Biaxial strain in the (10-10) plane as a route to a target volume per atom in SiC (P6_3mc)

At which biaxial strain in the (10-10) plane does the volume per atom of SiC (P6_3mc) reach 10.50 Å³, within 0.03 Å³? Calculations with PBE in Quantum ESPRESSO answer this. Runs could be performed at -1, 0, +1 and +2 % and at no other settings.

At -1 %, the first run yields 10.31 Å³. Here the value was too low, and stretching a crystal usually gives it more volume. The next setting chosen on that basis was +1 %, giving 10.66 Å³.

By a linear estimate from the last two runs, the target lies at about +0.1 %. At 0 %, the nearest setting available, the value is 10.49 Å³. That result is within the tolerance, and no further runs were needed.